This memo tracks a search over 14 crystals of space group R3m that contain sulfur. Target elastic constant C44: 13 GPa, within 1 GPa. Runs use PBEsol in the unnamed code, one crystal at a time. The candidates and their volume per atom, as found in earlier calculations, are as follows.

```
candidate     volume per atom (Å³)
MgGaInS4                      21.4
CuSiAsS                       18.7
Cd5Te2Se2S                    29.7
Zn4CdS5                       20.2
Al4CdAs4S                     23.1
Al2CS                         15.3
Zn2Cd2TeS3                    23.9
Be3CdSeS3                     17.1
Cu3AgGe4P4S4                  19.1
CuGeAsS                       19.7
Mg2Zn2CdS5                    21.6
In4CdSb4S                     32.8
LiCSN                         20.4
CuGePS                        18.4
```

The choice follows a trend seen in earlier results. For crystals of space group R3m that contain sulfur, those with a larger volume per atom mostly have a lower elastic constant C44.

First candidate: MgGaInS4. Its elastic constant C44 is 23 GPa. Too high, so we look for a larger volume per atom. Al4CdAs4S has 23.1 Å³. It gives 29 GPa. Al4CdAs4S breaks the rule of thumb. Its result is further from the target, so the volume per atom alone is not enough. The search continues. Since the value is above the target, a candidate with a larger volume per atom follows: Cd5Te2Se2S, at 29.7 Å³. Result: 13 GPa. The target was 13 GPa. This crystal meets it, so the search stops.